# A search over crystals that contain tungsten for a given elastic constant C44

Among 10 crystals that contain tungsten, I looked for one with an elastic constant C44 of 95 GPa to within 4 GPa. The calculations were done with PET-OMAD-S in UPET 0.3.1, one candidate at a time.

The table below lists the formation energy for each candidate, taken from earlier calculations.

| candidate | structure | formation energy (eV/atom) |
|---|---|---|
| NbAl6W | P4/mmm | -0.28 |
| TiWSeS | P3m1 | -0.66 |
| TaVWC3 | P3m1 | -0.33 |
| TaNb2WGe4 | R3m | 0.11 |
| PdWGe | P-62m | 0.04 |
| TaW7 | Pm-3 | 0.11 |
| WMoC | I-4m2 | -0.05 |
| Ru3W | R-3m | 0.39 |
| TaW2N3 | P-6m2 | -0.65 |
| WC | WC type | -0.24 |

For crystals that contain tungsten, earlier results suggest that the formation energy and the elastic constant C44 mostly move in opposite directions: a higher formation energy tends to mean a lower elastic constant C44. I chose the candidates with this in mind.

First came TaVWC3. Its elastic constant C44 came out at 199 GPa. The result lies above the target. The next candidate was TaNb2WGe4, with a higher formation energy of 0.11 eV/atom, and it gave 90 GPa. The result lies below the target. The next candidate was PdWGe, with a lower formation energy of 0.04 eV/atom, and it gave 97 GPa. That matches the target of 95 GPa within the tolerance, so this is the crystal I was looking for. It took three runs to find it.